For NiH2O2 (P-3m1), the biaxial strain in the (0001) plane is sought at which the minimum optical phonon frequency comes to 328.3 cm⁻¹ within 0.6 cm⁻¹. The runs use r2SCAN+rVV10 in VASP. Calculations are available only at the following settings: -0.75, 0, +0.75 and +1.5 %.

A first run is made at +1.5 %. It gives 324.8 cm⁻¹.

Because the first setting lay at the limit of the range and the value came out too low, only one side is left to search. The run at 0 % gives 332.3 cm⁻¹.

A linear estimate from the last two runs points to about +0.80 %. The closest setting available is +0.75 %, which gives 328.5 cm⁻¹.

The result meets the target of 328.3 cm⁻¹ within the tolerance, so no further run is needed. The search took three runs.

The table lists each of these runs in sequence.

| strain (%) | min. optical phonon at Γ (cm⁻¹) |
|---|---|
| 1.5 | 324.8 |
| 0 | 332.3 |
| 0.75 | 328.5 |